Target: a mean nearest-neighbour distance of 2.6357 Å for SnSeS (P3m1), to within 0.0010 Å, by varying the pressure. Calculations were done with PBE+D3(BJ) in VASP 6.6.1. Only 0, 1, 2, 3 and 4 GPa can be used as settings for the runs.

At 0 GPa the result is 2.6432 Å.
The current value is too high. As pressure usually brings the atoms closer together, 2 GPa is the sensible next step, and it gives 2.6296 Å.
The last two points, joined by a straight line, meet the target at about 1.1 GPa. We used 1 GPa, the nearest setting, which gives 2.6362 Å.
This is close enough to 2.6357 Å, and the search ends after three runs.